## Adjusting the biaxial strain in the (010) plane to reach a target in-plane stress in Al2Ga4SbP5 (Cm)

Here it is shown how the biaxial strain in the (010) plane can be found at which the in-plane stress of Al2Ga4SbP5 (Cm) equals 1.8 GPa to within 0.2 GPa. Each run is a calculation with MACE-MPA-0 in MACE. For this question, the settings at which runs can be carried out are -1.6, -0.8, +0.8 and +1.6 %, and no others.

A value of 1.2 GPa is found in the first run, which is made at +0.8 %. So far the result is too low. It is known that more stretching needs more tensile stress. Accordingly, +1.6 % is tried next, and 2.3 GPa is obtained. For the target of 1.8 GPa, the two neighbouring settings +0.8 % and +1.6 % bracket the value, but each misses it by more than the tolerance. The closest result is therefore taken: 2.3 GPa, obtained with +1.6 %. A linear estimate places the target at about +1.24 %.